The search covers 10 films that contain nitrogen and seeks a minimum direct gap of 2.489 eV, within 0.090 eV. The minimum direct gap of each candidate is calculated separately with PBEsol in the unnamed plane-wave code. The mean nearest-neighbour distance of the candidates, as obtained in earlier calculations, is summarised in the following table.

```
candidate        crystal structure    film  mean nearest-neighbour distance (Å)
Ga3AsN2(010)                Cmc2_1   8.9 Å                               1.9838
TaZn2N3(100)                Cmc2_1   4.9 Å                               1.9115
In5As3N2(11-20)                R3m   5.9 Å                               2.3209
In5AsP3N(010)                 Imm2   8.2 Å                               2.4180
Ca2NCl(11-20)                 R-3m   9.0 Å                               2.4192
In3AsPN(11-20)                P3m1   8.0 Å                               2.3376
In6PN5(10-10)                 P31m  16.4 Å                               2.1620
LiGe2N3(110)                Cmc2_1   9.6 Å                               1.8372
In5P3N2(11-20)                 R3m   3.9 Å                               2.2332
CsCN(010)                     Amm2   8.6 Å                               1.8496
```

Within films that contain nitrogen, earlier results link a larger mean nearest-neighbour distance to a smaller value of minimum direct gap in most cases. The candidates are chosen accordingly. The search starts with In5AsP3N(010), whose minimum direct gap comes out as 0.330 eV. The result lies below the target. The search therefore moves to In6PN5(10-10), whose mean nearest-neighbour distance is smaller at 2.1620 Å, and obtains 0.272 eV. Against the rule of thumb, the result for In6PN5(10-10) lies further from the target. The mean nearest-neighbour distance alone does not determine the outcome, so the search proceeds. To raise the value, the next candidate is LiGe2N3(110), with a smaller mean nearest-neighbour distance of 1.8372 Å. Its result is 2.518 eV. The crystal therefore meets the requirement, and no further candidate is examined.